Worked example: which strain along [100] under uniaxial stress yields the wanted volume per atom for TiSnSe2S2 (Cm)

Problem: at which strain along [100] under uniaxial stress does the volume per atom of TiSnSe2S2 (Cm) reach 23.85 Å³, within 0.02 Å³? We answer this with calculations using PET-OMat-S in UPET. The allowed settings are -3.6, -2.4, -1.2 and 0 %, and no others.

Step 1: run at 0 %. The value is 24.11 Å³. Physics helps here: stretching a crystal usually gives it more volume. The current value is too high. So we move to -1.2 %. Its result is 23.98 Å³. From the last two points, a straight line predicts the target at roughly -2.4 %. We choose -2.4 %, which is closest. The result is 23.84 Å³. This is within the tolerance. The search ends here.